# Setting the share of In replaced by Al for a target band gap in In2SbP (Cm)

The task is to find the share of In replaced by Al at which In2SbP (Cm) has a band gap of 1.86 eV, within 0.04 eV. Calculations with PBE0, run in VASP 6.6.1, provide the answer. Before these calculations, the crystal structures were relaxed with PBE. The available runs cover 25, 50, 75 and 100 % and nothing in between.

We start at 25 % and obtain 1.45 eV. With the first run at an extreme setting already falling short, the search can move in one direction only. It continues with 75 % and obtains 2.24 eV. A straight line through the last two runs reaches the target at about 51 %. The nearest available setting is 50 %, which gives 1.85 eV. This result falls inside the tolerance, and the search stops here.